## Volume per atom of MgAlMo4 (C2/m) as a function of biaxial strain in the (001) plane

Here the volume per atom of MgAlMo4 (C2/m) should come out at 15.93 Å³, within 0.04 Å³. The unknown is the biaxial strain in the (001) plane. We search for it with r2SCAN runs in VASP. Only a fixed set of settings is allowed: -2.4, -1.2, 0, +1.2 and +2.4 %.

The first run is at 0 %. It gives 16.15 Å³. So far the value is too high. Since stretching a crystal usually gives it more volume, the search moves to -1.2 %. The result is 15.94 Å³. That is close enough to 15.93 Å³. The search stops after two runs.